I want to find the biaxial strain in its plane at which MoO2 (single layer) has a band gap of 0.93 eV, within 0.04 eV. For this, I run PBE calculations in SIESTA 5.4.2. The protocol allows runs at 0, +1, +2 and +4 % and at no other settings.

I begin with a run at +2 % and obtain 0.53 eV. The value is below the target, and one run does not show the direction. A second run at +1 % gives 0.73 eV. Drawing a straight line through the last two runs puts the target at roughly 0.0 %. I take 0 %, the nearest available, and get 0.95 eV. That meets the target of 0.93 eV within the tolerance, and the search ends after three runs.